## Finding the thickness of a film with (11-20) faces that gives Sr2H3I (P-3m1) the wanted minimum direct gap

The task is to find out at which thickness of a film with (11-20) faces the minimum direct gap of Sr2H3I (P-3m1) equals 2.74 eV, within 0.04 eV, using calculations with PBE in GPAW 26.7.0. Only the settings 4.2, 6.4, 8.5 and 10.6 Å can be used for the runs, so we have to pick from this list.

For a start, we try 4.2 Å, which gives 3.08 eV. Here is what we know so far: the first run used the end of the range, and its value is too high. The remaining settings all lie on one side of it. Trying 6.4 Å next, we get 2.73 eV. That is close enough to the target of 2.74 eV, so the search stops here after two runs.